Using GPAW 26.7.0 with PBE+D3(BJ), we calculate the substitution energy of 11 antimony-doped crystals one by one until one comes to 2.4 eV, within 0.2 eV. Earlier calculations give the change in volume per atom of each candidate:

```
candidate  crystal structure                                                                defect  change in volume (%)
Mo2TeSe2S               P3m1  Sb-doped, +1.6% biaxial strain in the (0001) plane, cell of 24 atoms                 −0.31
TaVS4                  P-6m2                                            Sb-doped, cell of 24 atoms                  2.65
Ga2CS                    R3m                                            Sb-doped, cell of 28 atoms                  2.78
W3MoS8                  Pmm2                                            Sb-doped, cell of 24 atoms                  2.37
ZrSnSe4                 P2/m     Sb-doped, −3% biaxial strain in the (100) plane, cell of 24 atoms                  0.25
TiMoSeS3                P3m1                                            Sb-doped, cell of 24 atoms                  2.50
TiMoSe2S2              P-6m2                                            Sb-doped, cell of 24 atoms                  3.06
Mo2TeS3                 P3m1                                            Sb-doped, cell of 24 atoms                 −0.65
ZrHfSe2S2                 Pm                                            Sb-doped, cell of 24 atoms                 −0.48
Hf3Se2S4               P-3m1                                            Sb-doped, cell of 36 atoms                  0.40
MoSeS                   P3m1                                            Sb-doped, cell of 36 atoms                  1.94
```

In earlier results for antimony-doped crystals, the change in volume per atom and the substitution energy mostly rose together, with a larger change in volume per atom matching a higher substitution energy. This informs which candidate comes next. The first candidate is Sb-doped TiMoSe2S2, and its substitution energy comes out as 4.2 eV. Too high. The next choice is Sb-doped MoSeS, whose change in volume per atom of 1.94 % is smaller, and its result is 4.7 eV. With Sb-doped MoSeS, the result moved away from the target despite its change in volume per atom. The change in volume per atom is therefore not all that counts, and we continue. To bring the value down, the next candidate has a smaller change in volume per atom. This is Sb-doped Mo2TeSe2S at −0.31 %, giving 1.0 eV. A linear estimate from the last two results gives a change in volume per atom of about 0.54 %. The closest remaining candidate is Sb-doped Hf3Se2S4, at 0.40 %, which yields 2.4 eV. This crystal falls within the tolerance and is therefore the match. The search took four runs.